### Screening crystals that contain gallium for a target effective electron mass

Goal: an effective electron mass of 0.13 mₑ, within 0.02 mₑ, among 10 crystals that contain gallium. Candidates are run singly with HSE06 in the unnamed code. Earlier calculations give the minimum direct gap for each candidate:

```
candidate   structure  minimum direct gap (eV)
GaIn4N5          R-3m                     1.42
GaCuTe2         I-42d                     1.32
Ga4GeSb2Se      I-42m                     0.63
AlGaS5            I-4                     2.98
MgGaInTe4         I-4                     2.14
AlGa2Au3O6       C2/m                     1.70
Ba2TaGaO6       Fm-3m                     5.58
K2GaInS4          I-4                     3.32
ScGa2InS6        Imm2                     1.10
MgGaInSe4         R3m                     0.49
```

Earlier results for crystals that contain gallium show that those with a larger minimum direct gap mostly have a larger effective electron mass. This guides the choice of the next candidate. The search starts with GaCuTe2: effective electron mass is 0.10 mₑ. The value is too low. GaIn4N5, whose minimum direct gap is larger at 1.42 eV, gives 0.12 mₑ. The target is met within the tolerance, and this crystal ends the search.